### The pressure that brings ZnO (wurtzite) to a chosen volume per atom

The goal is to find the pressure at which the volume per atom of ZnO (wurtzite) comes to 11.280 Å³, give or take 0.100 Å³. The tool for this is PBE, run in VASP 6.6.1. Runs were possible at a fixed set of values, namely 0, 5, 10 and 20 GPa.

We start at 0 GPa. The result is 12.409 Å³.

The result is too high. Basic physics says that pressure lowers the volume per atom. This makes 5 GPa the sensible next setting. It returns 11.975 Å³.

A straight line through the last two runs reaches the target at about 13.0 GPa. The nearest available setting is 10 GPa, which gives 11.611 Å³.

The change went the right way without arriving. So the next run moves on to 20 GPa. It returns 11.022 Å³.

The two neighbouring settings 10 GPa and 20 GPa enclose the target of 11.280 Å³. Yet neither result lands within the tolerance. There is no setting in between to try. The best available is 20 GPa, at 11.022 Å³. A linear estimate places the target near 15.6 GPa.